### Tuning the density of Cd4TeSe3 (Pmm2) by share of Se replaced by S

It is to be determined at which share of Se replaced by S the density of Cd4TeSe3 (Pmm2) reaches 5.069 g/cm³, within 0.030 g/cm³. This is answered by calculations with r2SCAN in VASP. Runs are possible at the following settings only: 0, 33.3, 66.7 and 100 %.

At 0 %, a value of 5.560 g/cm³ is obtained in the first run. With the first run made at a limit of the range and its value too high, settings on only one side are left for consideration. 66.7 % is selected next. The result is 5.237 g/cm³. Since the last change brought the value closer but not yet to the target, a run at 100 %, beyond the previous setting, is carried out and yields 5.060 g/cm³. This result is accepted as within the tolerance, and the search is concluded.